### Finding the biaxial strain in the (0001) plane that gives InCuI4 (P-3m1) a chosen volume per atom

Problem: find the biaxial strain in the (0001) plane for which the calculated volume per atom of InCuI4 (P-3m1) lies within 0.08 Å³ of 31.15 Å³. Method: PBE+D3(BJ), in VASP. Only the following settings are available for runs: -2.4, -1.2, 0, +1.2 and +2.4 %.

At 0 %, the starting point, the result is 31.55 Å³. Because stretching a crystal usually gives it more volume, a result that is too high points toward -1.2 %. Running at -1.2 %, we obtain 31.18 Å³. That is within the tolerance, and the search is complete.